Sought: a crystal, out of 8 crystals of space group R3m that contain nitrogen, whose minimum optical phonon frequency is within 3 cm⁻¹ of 164 cm⁻¹. Method: SevenNet-l3i5+D3(BJ). Program: SevenNet. One candidate per run. For all candidates the mean atomic mass is available in advance, as listed below.

```
candidate   mean atomic mass (u)
Ga3In2N5                    50.9
YSc2In2N5                   47.8
InBPN                       42.7
Zr2BrN2Cl                   54.3
ZnSiN2                      30.4
YSc5In2N8                   41.0
ZnGeN2                      41.5
Ga3In2As4N                  75.3
```

In earlier results for crystals of space group R3m that contain nitrogen, mean atomic mass and minimum optical phonon frequency mostly move in opposite directions, with a higher mean atomic mass corresponding to a lower minimum optical phonon frequency. Candidates are chosen accordingly.

The first candidate is Zr2BrN2Cl. Its minimum optical phonon frequency comes out as 86 cm⁻¹. Since the result falls short of the target, the search turns to YSc5In2N8, whose mean atomic mass is lower, at 41.0 u. Its result is 62 cm⁻¹. Contrary to the rule, YSc5In2N8 lies further from the target than the previous candidate, so the mean atomic mass does not determine the result alone. Since the result falls short of the target, the search turns to ZnSiN2, whose mean atomic mass is lower, at 30.4 u. Its result is 166 cm⁻¹. This meets the target within the tolerance, and the search among the crystals ends here.